Goal: find one of 9 crystals of four elements with a Young's modulus of 316 GPa, within 10 GPa. Candidates are calculated one by one with r2SCAN in VASP.

Earlier calculations give the mean nearest-neighbour distance of every candidate. The values are listed below.

```
candidate,structure,mean nearest-neighbour distance (Å)
Th2BrN2Cl,P4mm,2.66
CdHg2Te2S,P3m1,2.70
AlIn3Sb3N,P3m1,2.54
Cd2Si2Sb3As,C2,2.54
Y2CuAgO4,P-6m2,2.02
YSc2AlN4,R-3m,2.23
LuYB4C4,P4/m,1.74
Al2CuAsSe2,I-4m2,2.42
TiWSiC3,P3m1,1.95
```

Earlier results for crystals of four elements show that those with a larger mean nearest-neighbour distance mostly have a lower Young's modulus. This guides the choice. First we calculate CdHg2Te2S. The Young's modulus is 36 GPa. This is too low. So a crystal with a smaller mean nearest-neighbour distance is next: LuYB4C4, with 1.74 Å. It gives 317 GPa. This crystal is the match. The search took two runs.